### Search over strain along [0001] under uniaxial stress for a specified birefringence of TiZnO3 (R-3)

Using PBEsol in the unnamed plane-wave code, runs on TiZnO3 (R-3) are made at several values of strain along [0001] under uniaxial stress until the birefringence comes to -0.213, within 0.001. No settings other than 0, +0.75, +1.5 and +2.25 % could be computed in this series.

The series began at 0 %, with a result of -0.237. Because the first run was made at the extreme setting and its result was too low, the search can proceed in one direction only. The run at +0.75 % followed and gave -0.228. A straight line through the last two runs reaches the target at about +2.00 %. The nearest available setting, +2.25 %, gave -0.212. This result falls within the accepted tolerance around the target of -0.213. No further setting was tested.